### Finding a wanted band gap among crystals that contain gallium

The search covers 16 crystals that contain gallium. The goal is a band gap of 2.5 eV within 0.1 eV, calculated for each candidate in turn with PBEsol in ABINIT. Previous calculations supply the formation energy of all candidates, listed below.

| candidate | formation energy (eV/atom) |
|---|---|
| Ga6In2BiAs6P (Imm2) | −0.20 |
| Ga3P2N (P3m1) | −0.26 |
| YGaO3 (R32) | −2.65 |
| Al2Ga2SbAs3 (P3m1) | −0.28 |
| GaSb (zinc blende) | −0.12 |
| BaGaCuP2 (I-4m2) | −0.62 |
| Ga2AsN (P3m1) | −0.11 |
| Al2Ga3InN6 (Cm) | −0.79 |
| ScGaO3 (R32) | −2.73 |
| GaIn2BiO6 (R3) | −1.55 |
| Ga2BP3 (Imm2) | −0.29 |
| YGaO3 (cubic perovskite) | −2.54 |
| LuGaIn2O6 (R3) | −2.14 |
| Zn2Al2GaInO8 (C2/m) | −2.17 |
| Y3ScGa2N6 (C2/m) | −1.24 |
| Al4GaInN6 (Cm) | −1.07 |

For crystals that contain gallium, previous calculations show that formation energy and band gap mostly move in opposite directions. A higher formation energy thus points to a smaller band gap, and we choose accordingly. The search begins with Ga3P2N. The calculation yields a band gap of 0.0 eV. To raise the value, you take LuGaIn2O6, with a lower formation energy (−2.14 eV/atom), and obtain 2.1 eV. The last two points suggest, on a straight line, a formation energy of roughly −2.50 eV/atom. Among the remaining crystals YGaO3 (cubic perovskite) is closest, at −2.54 eV/atom. Its result is 2.8 eV. A straight line through the last two results puts the target at a formation energy of about −2.37 eV/atom. Of the candidates left, Zn2Al2GaInO8 comes nearest with −2.17 eV/atom, and it gives 2.5 eV. With 2.5 eV, Zn2Al2GaInO8 is close enough to 2.5 eV, and you stop after four runs.